Which of 11 crystals that contain scandium has a formation energy of -1.9933 eV/atom, within 0.0900 eV/atom? We calculate the formation energy one candidate at a time with PBEsol in SIESTA.

Earlier calculations already provide the volume per atom for every candidate, listed here.

```json
[
  {"candidate": "ScS", "structure": "rock salt", "volume per atom (Å³)": 17.11},
  {"candidate": "ScAlO3", "structure": "R-3c", "volume per atom (Å³)": 9.45},
  {"candidate": "Sc2AlN3", "structure": "P-3m1", "volume per atom (Å³)": 10.27},
  {"candidate": "ScN", "structure": "rock salt", "volume per atom (Å³)": 11.17},
  {"candidate": "ScTaPb2O6", "structure": "Amm2", "volume per atom (Å³)": 13.53},
  {"candidate": "YScN2", "structure": "R-3m", "volume per atom (Å³)": 12.77},
  {"candidate": "LuMgScO4", "structure": "I4mm", "volume per atom (Å³)": 11.17},
  {"candidate": "ScCuSi", "structure": "P-62m", "volume per atom (Å³)": 15.14},
  {"candidate": "Y6ScAlN8", "structure": "R-3m", "volume per atom (Å³)": 13.23},
  {"candidate": "Na2LiSc3S6", "structure": "P2/m", "volume per atom (Å³)": 17.90},
  {"candidate": "ScNbSi4", "structure": "F222", "volume per atom (Å³)": 15.06}
]
```

Candidates are chosen using a trend seen in earlier results for crystals that contain scandium. Those with a larger volume per atom mostly show a higher formation energy. Starting with ScN, we obtain -2.3502 eV/atom. The value is short of the target, so we pick YScN2, whose volume per atom is larger at 12.77 Å³. The calculation gives -2.2058 eV/atom. A linear estimate from the last two results gives a volume per atom of about 15.12 Å³. The closest remaining candidate is ScCuSi, at 15.14 Å³, which yields -0.7318 eV/atom. From the last two results, a linear estimate points to a volume per atom of roughly 13.11 Å³. Among those left, Y6ScAlN8 is closest with 13.23 Å³. It returns -1.9728 eV/atom. The result is close enough to -1.9933 eV/atom, and this crystal completes the search.